The task is to find the biaxial strain in the (11-20) plane at which Si2GeN4 (R3m) has a mean nearest-neighbour distance of 1.877 Å, within 0.001 Å. Calculations with SevenNet-0 in SevenNet provide the answer. For this task, you pick your runs from 0, +1.2, +2.4 and +3.6 % and from nothing else.

At 0 %, the first calculation yields 1.863 Å.

So far the result is too low. We know that stretching a crystal usually moves its atoms apart. This tells us which side to search, and the next run uses +2.4 %, which gives 1.880 Å.

With the target bracketed by 0 % and +2.4 %, you choose +1.2 % between them and obtain 1.873 Å.

None of the available settings works. The results for +1.2 % and +2.4 % enclose the target of 1.877 Å, and both lie outside the tolerance. Of the two, +2.4 % comes closest with 1.880 Å. A linear estimate places the target at about +1.9 %.